Our goal is a change in volume per atom of 1.28 %, within 0.10 %, among 10 silver-doped crystals. We run SevenNet-l3i5 in SevenNet on one candidate at a time. The table below lists the distance to the site's neighbours of each candidate, taken from earlier calculations.

```
candidate  crystal structure                      defect  mean distance to neighbours (Å)
Ca2LiMg              Heusler  Ag-doped, cell of 32 atoms                            3.318
NaBiO3                   R-3  Ag-doped, cell of 30 atoms                            2.454
CuBS2                  I-42d  Ag-doped, cell of 40 atoms                            2.449
MoN                   P6_3mc  Ag-doped, cell of 32 atoms                            2.307
HfGeO4                  Cmmm  Ag-doped, cell of 24 atoms                            2.160
AuSb2                   Pa-3  Ag-doped, cell of 24 atoms                            2.854
ZrO2                  P2_1/c  Ag-doped, cell of 24 atoms                            2.261
CdSe             zinc blende  Ag-doped, cell of 32 atoms                            2.664
ZnCd3SeS3                 Pm  Ag-doped, cell of 32 atoms                            2.605
Ni3PtSi4                  Pm  Ag-doped, cell of 32 atoms                            2.645
```

Within silver-doped crystals, earlier results link the two properties. Crystals with a larger distance to the site's neighbours mostly have a smaller change in volume per atom, and we pick the next candidate with this in mind.

Our first candidate, Ag-doped Ca2LiMg, gives a change in volume per atom of −1.13 %. Since the result is too low, the next candidate should have a smaller distance to the site's neighbours. We take Ag-doped CdSe (2.664 Å) and get −0.25 %. To bring the result up, we choose Ag-doped MoN, whose distance to the site's neighbours of 2.307 Å is smaller. Its result is 0.98 %. Fitting a straight line to the last two results gives a distance to the site's neighbours of about 2.220 Å. The best match left is Ag-doped ZrO2 (2.261 Å), which comes out at 1.25 %. We found it: Ag-doped ZrO2 comes out at 1.25 %, within tolerance, after four runs.